I looked for the biaxial strain in the (11-20) plane at which the band gap of NaRhO2 (R-3m) reaches 1.103 eV, within 0.010 eV, by calculating it with PBE in SIESTA 5.4.2. Only 0, +1, +2 and +3 % can be used as settings.

I started at 0 %, which gives 1.162 eV. First run: an extreme setting, and the value is too high. There is nothing further out in that direction, so the search moves the other way. +2 % gives 1.032 eV. A linear estimate from the last two points gives about +0.9 %, so I chose the nearest available setting, +1 %. This yields 1.097 eV. The value is within the tolerance, so the search was complete after three runs.

For reference, all of these runs are collected in the following table in the order I made them.

| strain (%) | band gap (eV) |
|---|---|
| 0 | 1.162 |
| 2 | 1.032 |
| 1 | 1.097 |